# What thickness of a film with (10-11) faces gives Rh (hcp) the density of states near the Fermi level we want?

The aim is to find the thickness of a film with (10-11) faces that gives Rh (hcp) a density of states near the Fermi level of 1.714 states/eV per atom, within 0.005 states/eV per atom. This is worked out with a series of calculations using PBE in FLEUR MaX-R8.1. The crystal structures were relaxed beforehand with PBEsol, a different method from the one used for these values. The choice is limited to the settings that can actually be calculated, namely 6.2, 8.2, 10.3 and 12.3 Å.

The first run, at 12.3 Å, gives 1.684 states/eV per atom. The opening run sat at one end of the range of settings, and its value was too low. With only one direction left to explore, we move to 8.2 Å, which produces 1.748 states/eV per atom.

The target lies between the results at 8.2 Å and 12.3 Å, so the next run is at 10.3 Å, in between. It gives 1.715 states/eV per atom. With this result inside the tolerance, the search is complete after three runs.